## InSiPb (P6_3/mmc): adjusting pressure to obtain a required density

At which pressure does the density of InSiPb (P6_3/mmc) reach 7.998 g/cm³, within 0.010 g/cm³? This is determined here through r2SCAN calculations in VASP 6.6.1. Calculations are available only at the following settings: 0, 0.5, 1 and 1.5 GPa.

The run at 0 GPa returns 7.852 g/cm³. At this stage the result is too low. It is known that pressure raises the density. The search therefore moves to 0.5 GPa, where the value is 7.928 g/cm³. A linear estimate from the last two results places the target near 0.96 GPa. At 1 GPa, the closest setting available, the value is 8.001 g/cm³. The target is thereby reached within the tolerance, which ends the search after a total of three runs.